### Search among crystals of space group P3m1 that contain phosphorus for a crystal with a given maximum zone-centre phonon frequency without LO shift

This search looked for a crystal among 11 crystals of space group P3m1 that contain phosphorus whose maximum zone-centre phonon frequency without LO shift was 312 cm⁻¹ to within 20 cm⁻¹. Each candidate was calculated separately with PBEsol in VASP 6.6.1.

The following values of bulk modulus, one per candidate, came from earlier calculations.

```
candidate   bulk modulus (GPa)
CaMg2AsP                 56.72
AlB2SbP2                107.07
LuZnAgP2                 98.28
GaB2SbP2                108.30
AlIn2SbP2                59.14
LuAlP2                   68.34
Ga3In3AsP5               71.32
Al2GaIn3P6               74.99
InB2SbP2                 90.46
Ga3As2P                  73.95
GaInBP3                  87.46
```

The choice was guided by earlier results for crystals of space group P3m1 that contain phosphorus: in most of them, a higher bulk modulus came with a higher maximum zone-centre phonon frequency without LO shift.

1. GaB2SbP2 was calculated first and gave 720 cm⁻¹.
2. To bring the value down toward the target, LuAlP2 was taken next for its lower bulk modulus of 68.34 GPa. The result was 400 cm⁻¹.
3. The last two results, joined by a straight line, suggested a bulk modulus of about 57.35 GPa. The next run was therefore for CaMg2AsP, at 56.72 GPa, and gave 309 cm⁻¹.

This crystal was accepted as the one sought, which ended the search.